The density of SiGe5 (P3m1) is to reach 4.77 g/cm³, within 0.01 g/cm³, by a suitable choice of biaxial strain in the (11-20) plane. Calculations with PBEsol in GPAW find it. The search is restricted to 0, +0.75, +1.5 and +2.25 %, since no other settings can be run.

A first run at 0 % yields 4.83 g/cm³. The value is too high. We know that stretching a crystal usually lowers its density, so +1.5 % is the setting to try, and it yields 4.71 g/cm³.

A linear estimate gives about +0.75 %. The nearest setting that can be run is +0.75 %. It gives 4.77 g/cm³. This lies within the tolerance, so the search ends after three runs.